This entry seeks, among 11 films that contain phosphorus, one with a work function of 4.521 eV, within 0.030 eV. The work function is calculated for one candidate at a time with PBE in CP2K 2026.2. Below, the mean nearest-neighbour distance of each candidate is given as found in earlier calculations.

```
candidate,crystal structure,film,mean nearest-neighbour distance (Å)
ZnSnAsP(11-20),R3m,6.2 Å,2.477
BP(110),zinc blende,4.8 Å,1.931
TaAsP(100),C2/m,12.1 Å,2.567
Si2As3P5(11-20),–,"9 Å, Si at the surface",2.315
W3P2N(100),–,"9 Å, N at the surface",2.224
TaNbAsP(100),Imm2,11.8 Å,2.515
LiGaNi2P2(100),–,"8 Å, Ga at the surface",2.364
SnP(001),rock salt,11.2 Å,2.709
LaRu2P2(100),I4/mmm,8.1 Å,2.479
LiCdNi2P2(100),–,"8 Å, Cd at the surface",2.356
Mo3PC2(10-10),–,"8 Å, P at the surface",2.187
```

Within films that contain phosphorus, earlier results link a larger mean nearest-neighbour distance to a smaller work function in most cases, which guides the choice of candidates.

A first calculation, for TaNbAsP(100), yields 4.786 eV. Too high a value calls for a larger mean nearest-neighbour distance. The candidate SnP(001), with 2.709 Å, is calculated next and gives 4.519 eV. The answer is SnP(001), whose result of 4.519 eV meets the target after two runs.